**A crystal with a set defect formation energy among point defects in crystals that contain aluminium**

Target: a defect formation energy of 3.56 eV, within 0.10 eV. Candidates: 13 point defects in crystals that contain aluminium. Method: PBEsol in GPAW 26.7.0, one candidate per run.

The outward shift of the neighbours of every candidate is known from earlier calculations:

| candidate | crystal structure | defect | mean outward shift of neighbours (Å) |
|---|---|---|---|
| Al | hcp | Al vacancy, cell of 47 atoms | -0.04 |
| Al5As4P | I-4 | As-on-Al antisite (next to 3 As and 1 P), cell of 30 atoms | 0.13 |
| AlGa7As8 | Pm | As vacancy (site 6 of 6), cell of 31 atoms | -0.23 |
| ScAl2GaSe6 | R3 | Ga-on-Al antisite (site 1 of 2), cell of 40 atoms | 0.03 |
| Al2CS | R-3m | S-on-Al antisite, cell of 28 atoms | -0.16 |
| ScAlAsP | Pmn2_1 | As-on-Al antisite, cell of 32 atoms | 0.05 |
| AlAs | zinc blende | As-on-Al antisite, cell of 32 atoms | 0.13 |
| YAlSi | Cmcm | Si vacancy, cell of 35 atoms | -0.02 |
| Sc2Ta2Al3 | P6/mmm | Ta-on-Al antisite, cell of 28 atoms | 0.00 |
| Al5Ga2As7 | C2 | As vacancy (site 2 of 4), cell of 27 atoms | -0.27 |
| Al2SbAs | Cm | Al vacancy (site 5 of 6), cell of 23 atoms | -0.26 |
| Ga3AlAs4 | Pmm2 | Ga vacancy (site 2 of 2), cell of 31 atoms | -0.26 |
| Al2Cu | I4/mcm | Al-on-Cu antisite, cell of 24 atoms | 0.07 |

Within point defects in crystals that contain aluminium, earlier results indicate that the defect formation energy is mostly lower where the outward shift of the neighbours is larger. This guides which candidate comes next.

1. For the As-on-Al antisite in ScAlAsP, the first candidate, the defect formation energy comes out as 1.29 eV.
2. A smaller outward shift of the neighbours should raise the result, so the Al vacancy in Al2SbAs (-0.26 Å) follows and gives 2.63 eV.
3. The value falls short of the target, which points to a smaller outward shift of the neighbours. The As vacancy in Al5Ga2As7, with -0.27 Å, gives 3.65 eV.

This crystal fits the target, and no further candidates are needed.